The task is to find, among 11 crystals of space group P3m1, one whose longitudinal speed of sound is 4.384 km/s to within 0.100 km/s. Each candidate is calculated separately with PBEsol in VASP. The mean nearest-neighbour distance of the candidates, from earlier calculations, is as follows.

```
candidate   mean nearest-neighbour distance (Å)
Ga2SbAs                                  2.5077
Zn2CdTe3                                 2.6559
Ga3SbAs2                                 2.4793
SrAlSiH                                  2.1160
Zn3Cd3SeS5                               2.3811
BaGaSnH                                  2.2018
TaVN                                     2.0514
Si3Sn                                    2.4167
MgZn8CdO10                               1.9822
Ga3InAs2N2                               2.1622
Cd2HgSe3                                 2.6428
```

Earlier results for crystals of space group P3m1 show that those with a larger mean nearest-neighbour distance mostly have a lower longitudinal speed of sound. This guides the choice.

The search starts with Si3Sn, which gives 5.940 km/s. This is too high, so the next candidate should have a larger mean nearest-neighbour distance: Zn2CdTe3, with 2.6559 Å. It gives 3.542 km/s. A linear estimate based on the last two results points to a mean nearest-neighbour distance of about 2.5719 Å. We take Ga2SbAs, whose mean nearest-neighbour distance of 2.5077 Å is closest among those left, and get 4.343 km/s. No further crystals need to be checked, since this one is within the tolerance of the target.